## Finding the right biaxial strain in the (001) plane for a target density of states near the Fermi level of Co2AsP (Pmc2_1)

The question here: at what biaxial strain in the (001) plane does the density of states near the Fermi level of Co2AsP (Pmc2_1) reach 0.453 states/eV per atom, within 0.005 states/eV per atom? We answer it with PBEsol calculations in GPAW 26.7.0. Only the settings -3.6, -2.4, -1.2 and 0 % can actually be computed here.

Our first calculation is at 0 %, and it gives 0.556 states/eV per atom. We started at the edge of the range and landed too high. From here the search can only go one way, so we try −2.4 %. This gives 0.474 states/eV per atom. Closer, but short of the target, so the next run is at −3.6 %, a bit further. Result: 0.452 states/eV per atom. This lands close enough to 0.453 states/eV per atom, and we stop. Interpolated between the runs, the setting for exactly 0.453 states/eV per atom comes out near −3.55 %.